The pressure is varied until the calculated change in volume per atom of LiF (rock salt) comes within 0.300 % of -7.443 %. All runs use rSCAN in VASP. The setting can take only the values 2.5, 5, 7.5 and 10 GPa, and no others are available for calculation.

The first run, at 10 GPa, gives -9.558 %. The value from the first run was too low, and that run already used an extreme setting. So the search can only go one way. 5 GPa comes next and gives -5.287 %. The straight line through the two most recent points crosses the target at about 7.5 GPa. A run at 7.5 GPa, the nearest available setting, gives -7.480 %. As this is within the tolerance of the target value, no further runs were made. The search required three runs.